This search seeks the strain along [11-20] under uniaxial stress for which W3MoSe6S2 (P3m1) has an effective hole mass of 1.099 mₑ, with a tolerance of 0.020 mₑ. Each run is a PBE+D3(BJ) calculation performed in VASP. Within this study, a crystal can be evaluated at -2.4, -1.2, 0, +1.2 and +2.4 % only.

At −1.2 %, the initial calculation yields 1.054 mₑ.

The result lies below the target. To establish which way to proceed, the calculation is repeated at +1.2 %, with the result 0.954 mₑ.

A linear estimate from the two latest runs gives approximately −2.3 %. The nearest available setting is −2.4 %, where the result is 1.130 mₑ.

The search ends without a setting that satisfies the tolerance. Between the neighbouring settings −2.4 % and −1.2 % the result passes the target of 1.099 mₑ, but neither is close enough. The best available is −2.4 %, at 1.130 mₑ. Linear interpolation places the target at about −1.9 %.